This section searches 9 crystals that contain selenium for one whose minimum direct gap is 1.258 eV, within 0.060 eV. Each candidate is calculated separately with AM05 in Quantum ESPRESSO.

Earlier calculations give the following values of formation energy for the candidates.

```
candidate   structure  formation energy (eV/atom)
Be2Hg2SeS3       P3m1                     −0.3928
Ca4TeSe3        Pm-3m                     −1.8885
Mg4TeSe3        Pm-3m                     −1.0881
Sc2SeO2        I4/mmm                     −2.8798
Zn2Hg2SeS3       P3m1                     −0.3932
Bi2SeO2        I4/mmm                     −0.9719
Mg2Hg2SeS3       P3m1                     −0.6895
BaAg2Se2        P-3m1                     −0.8610
MgHgTeSe          R3m                     −0.5932
```

Previous results for crystals that contain selenium show formation energy and minimum direct gap varying in opposite directions in most cases, those with a higher formation energy having a smaller minimum direct gap. This was used to direct the search.

The first candidate is Be2Hg2SeS3, with a calculated minimum direct gap of 0.461 eV.

The value falls short of the target. The next candidate therefore has a lower formation energy: Mg4TeSe3, at −1.0881 eV/atom, which gives 1.272 eV.

Its value lies within the tolerance, and it is thus the crystal sought.